I looked for a crystal with a density of 7.70 g/cm³, within 0.20 g/cm³, among 9 crystals that contain lutetium, working through them one at a time with PET-MAD-S 1.6 in UPET 0.3.1. The table below lists the mean atomic mass of each candidate, which was already known.

```
candidate   structure  mean atomic mass (u)
Lu2Sc2AsP3     I4/mmm                  76.0
LaLuO3           Pnma                  72.4
LuScAsP         I-4m2                  81.5
LaLuV2O8        I-4m2                  45.3
LuB2           P6/mmm                  65.5
LuPdGe         P6_3mc                 118.0
Lu6ZnInC2      P4/mmm                 125.4
LuYB4C4          P4/m                  35.5
Lu6ZnPbC2      P4/mmm                 134.6
```

The choice was guided by earlier results for crystals that contain lutetium, where those with a higher mean atomic mass mostly also have a higher density.

To begin with I took Lu2Sc2AsP3, which gave 6.20 g/cm³.

The value fell short, so I went on to LuPdGe, whose mean atomic mass of 118.0 u is higher. It came out at 10.55 g/cm³.

A straight line through the last two results puts the target at a mean atomic mass of about 90.5 u. Of the crystals left, LuScAsP comes nearest, at 81.5 u, and it gave 6.51 g/cm³.

We have now finished three runs without finding a suitable crystal. Taken together, the search rule and the results suggest a mean atomic mass somewhere between 81.5 u and 118.0 u, with 7.70 g/cm³ as the value we were after, but there is no candidate left to try in that range. For reference, the closest value came from LuScAsP, which gave 6.51 g/cm³.